### Finding the strain along [111] under uniaxial stress at which SrTiO3 (cubic perovskite) reaches a target uniaxial stress

The uniaxial stress of SrTiO3 (cubic perovskite) is to reach 4.4 GPa, within 0.4 GPa, by a suitable choice of strain along [111] under uniaxial stress. Calculations with PBE in Quantum ESPRESSO 7.5 find it. The available settings are limited to -1.6, -0.8, +0.8 and +1.6 %.

At -0.8 %, the first run gives -2.2 GPa. Because more stretching needs more tensile stress, a result that is too low calls for +0.8 % next. It gives 2.2 GPa. By a straight line through the last two runs, the target lies at about +1.60 %. Running +1.6 %, the closest available, yields 4.3 GPa. This is within the tolerance, and the search stops here, after three runs.

The runs are listed below in the order in which they were made.

| strain (%) | uniaxial stress (GPa) |
|---|---|
| -0.8 | -2.2 |
| 0.8 | 2.2 |
| 1.6 | 4.3 |